The question was at which biaxial strain in the (001) plane the volume per atom of Fe8Co7Ni (P4/mmm) would come to 11.421 Å³, with a tolerance of 0.005 Å³. Calculations with EAM in LAMMPS 22 Jul 2025 were used to answer it. Calculations were possible only at -1, -0.5, 0, +0.5 and +1 %, so the search was restricted to these settings.

The search began with a run at 0 % and a result of 11.392 Å³. The next setting followed from physics: stretching a crystal usually gives it more volume. As the value was too low, we ran +0.5 %, which gave 11.418 Å³. This was within the tolerance, and the search ended there.